The search concerns 12 crystals of space group C2/m. The aim is to find one with a product of resistivity and mean free path of 11.6 ×10⁻¹⁶ Ω m² ± 0.5 ×10⁻¹⁶ Ω m², calculating the candidates one at a time with PBE in VASP 6.6.1. Earlier calculations give the volume per atom for every candidate. The values are as follows.

| candidate | volume per atom (Å³) |
|---|---|
| CoIr | 12.809 |
| ZrHf | 22.923 |
| TiAg | 17.255 |
| PtTe2 | 25.859 |
| PdPtTe4 | 25.503 |
| RhRu | 13.903 |
| ZnNi3Pt2 | 13.000 |
| RuOs | 14.019 |
| Zn2Ni3Pt | 12.594 |
| ZrBe | 16.291 |
| HfTi | 19.956 |
| ZrTi | 20.402 |

Among crystals of space group C2/m, a larger volume per atom has mostly gone with a larger product of resistivity and mean free path in earlier results. The choice of candidates follows this.

HfTi is calculated first and gives a product of resistivity and mean free path of 12.6 ×10⁻¹⁶ Ω m². This is too high, so a crystal with a smaller volume per atom is next: TiAg, with 17.255 Å³. It gives 11.7 ×10⁻¹⁶ Ω m². The search is complete. This crystal is the one that was looked for.